Screening crystals of space group R3m for a crystal with a given Debye temperature

Target: a Debye temperature of 324.95 K, with a tolerance of 20.00 K. Candidates: 13 crystals of space group R3m. Each is calculated in turn with PET-OMat-S in UPET 0.3.1.

We start from the mean nearest-neighbour distance of each candidate, known from earlier calculations:

| candidate | mean nearest-neighbour distance (Å) |
|---|---|
| InAuSb2 | 2.75 |
| ZnBe3Se2S2 | 2.18 |
| Si9Sn | 2.38 |
| Sn4Te3S5 | 2.70 |
| ZnGeAsP | 2.41 |
| ZnCdTe2 | 2.73 |
| MnCdAsCl | 2.55 |
| Si3Ge3PbC | 2.20 |
| Nb4CrCN4 | 2.17 |
| Ta4Nb3C7 | 2.23 |
| GeSnTeSe | 2.86 |
| GaIn3Sb4 | 2.81 |
| AlCdSbS | 2.48 |

Among crystals of space group R3m, a larger mean nearest-neighbour distance has mostly gone with a lower Debye temperature in earlier results, and this guides which candidate we try. For GeSnTeSe, the first crystal calculated, the Debye temperature is 184.47 K. Because the result is too low, Sn4Te3S5 is calculated next. Its mean nearest-neighbour distance of 2.70 Å is smaller, and it yields 196.92 K. That's too low, so next is a crystal with a smaller mean nearest-neighbour distance: AlCdSbS, at 2.48 Å. It gives 247.07 K. The result is below the target, which points to a crystal with a smaller mean nearest-neighbour distance. For Si9Sn, with a mean nearest-neighbour distance of 2.38 Å, the value obtained is 504.76 K. The linear estimate from the last two results points to a mean nearest-neighbour distance near 2.45 Å. The nearest remaining crystal is ZnGeAsP (2.41 Å), which gives 267.23 K. The search comes up empty this time. Every result so far, together with the rule we followed, points to a mean nearest-neighbour distance between 2.38 Å and 2.41 Å for the wanted crystal. Yet no untried candidate has a value in that window. ZnGeAsP came closest, with 267.23 K.